# Matching a set mean nearest-neighbour distance within crystals that contain gold

Among 10 crystals that contain gold, the search looks for a mean nearest-neighbour distance of 2.9672 Å, within 0.0200 Å. Each candidate receives its own calculation with r2SCAN in the unnamed code.

The candidates and their known mean atomic masses are as follows.

```
candidate	structure	mean atomic mass (u)
AuPd2Sn	P4/mmm	132.1
InAuTe2	R3m	141.7
LiAuS	Fddd	78.7
CoAuSn4	P4/mmm	121.8
In2Au2Pd	P-3m1	146.0
AuPb4	Ccce	205.2
AuSnAs	C2	130.2
AuPd2Te6	P-31m	130.6
Y5AuTe4	I4/m	115.2
Al2In2CoAu	R-3m	89.9
```

Among crystals that contain gold, a higher mean atomic mass mostly goes with a larger mean nearest-neighbour distance, according to earlier results. The search uses this to choose candidates.

The search starts with LiAuS, whose mean nearest-neighbour distance comes out at 2.3925 Å.

That is too low, so the next candidate has a higher mean atomic mass: AuPb4, with a mean atomic mass of 205.2 u. It gives 2.9664 Å.

This crystal meets the target of 2.9672 Å, so no further candidate follows.